This section follows a search through 9 films with (100) faces for an ionisation energy of 5.9 eV, with a tolerance of 0.1 eV, where each candidate was calculated in turn with PBE in PySCF 2.15.1. Previous calculations supply the band gap for all candidates, listed in the table that follows.

| candidate | crystal structure | film | band gap (eV) |
|---|---|---|---|
| Tl2CdSnTe4(100) | I-42m | 8.7 Å | 1.058 |
| Li2CN2(100) | I4/mmm | 5.6 Å | 3.432 |
| SnPb4Se5(100) | I4/mmm | 8.8 Å | 0.894 |
| ZnCd2S3(100) | I-4m2 | 8.1 Å | 1.816 |
| AlIn2As3(100) | I-4m2 | 8.5 Å | 1.028 |
| Pb5SeS4(100) | C2/m | 12.3 Å | 0.976 |
| La2SnS5(100) | Pbam | 4.0 Å | 1.188 |
| In3AsP2(100) | I-4m2 | 8.5 Å | 1.028 |
| RbCuTe(100) | P4/nmm | 9.4 Å | 0.602 |

The choice of candidates was guided by a trend seen earlier for films with (100) faces: where the band gap is larger, the ionisation energy is mostly higher as well. AlIn2As3(100) is taken first, and its ionisation energy comes to 4.9 eV. The value is too low, which points to a crystal with a larger band gap, and ZnCd2S3(100), whose band gap is 1.816 eV, yields 5.9 eV. The value is close enough to 5.9 eV to identify this crystal as the one sought, after two runs.